# Setting the volume per atom of ThGe2 (I4_1/amd) by varying the biaxial strain in the (001) plane

We ask at which biaxial strain in the (001) plane the volume per atom of ThGe2 (I4_1/amd) reaches 22.82 Å³, within 0.02 Å³. We answer this with r2SCAN calculations in VASP 6.6.1. Calculations are available only at -2.25, -1.5, -0.75 and 0 %.

At 0 %, the first calculation yields 22.89 Å³.
The current result is too high. It is known that stretching a crystal usually gives it more volume. This points to -1.5 %, which yields 22.62 Å³.
The results at -1.5 % and 0 % bracket the target. The next run uses -0.75 %, between the two. This yields 22.77 Å³.
The closest result, 22.77 Å³, comes from -0.75 %. It still lies outside the tolerance. The target of 22.82 Å³ lies between the results of the neighbouring settings -0.75 % and 0 %. A linear interpolation between them gives about -0.44 %. No setting therefore satisfies the target.